Goal of this workflow: among 15 crystals that contain nitrogen, find one whose band gap is within 0.100 eV of 0.613 eV. The candidates are calculated one at a time in SIESTA 5.4.2 at the optB88-vdW level. Structure relaxation was done in an earlier step, using PBE.

Each candidate's mean atomic mass is available from the outset and is listed below.

\begin{tabular}{lrr}
\hline
candidate & structure & mean atomic mass (u) \\
\hline
Lu2In3N5 & Immm & 76 \\
V3Al3N8 & R-3m & 25 \\
ScAlIn2N4 & P4mm & 45 \\
AlB5N6 & P31m & 14 \\
TiMoN2 & P3m1 & 43 \\
Hf4Cr2CN & P-3m1 & 105 \\
GaIn5N6 & Pmm2 & 61 \\
ZrTi5N6 & C2/m & 35 \\
Zr2Hf3N5 & C2/m & 79 \\
MgHfN2 & I-42d & 58 \\
Hf5C2N3 & R-3m & 96 \\
HfMoCN & R3m & 75 \\
Ta3Al3N8 & R-3m & 53 \\
Nb3Al3N8 & R-3m & 34 \\
Al3P3N8 & R-3m & 20 \\
\hline
\end{tabular}

Among crystals that contain nitrogen, a higher mean atomic mass has mostly gone with a smaller band gap in earlier results, and the search uses this to choose candidates.

1. Our first calculation is for V3Al3N8, with a result of 0.321 eV.
2. The result is below the target. Next is Al3P3N8, whose mean atomic mass is lower at 20 u, and it comes out at 0.587 eV.

This crystal meets the target within the tolerance. The search took two runs in total.